## Tuning the mean nearest-neighbour distance of Pb (bcc) by share of Pb replaced by Ag

The task is to find the share of Pb replaced by Ag at which Pb (bcc) has a mean nearest-neighbour distance of 2.8491 Å, within 0.0300 Å. The runs use PBE in GPAW. The calculations can be done at 0, 25, 50, 75 and 100 % and at no other setting.

At 50 %, the first run gives 3.1680 Å.

The result exceeds the target. To find the direction, a second run is made at 100 %. Result: 2.8565 Å.

This lies within the tolerance. The search ends.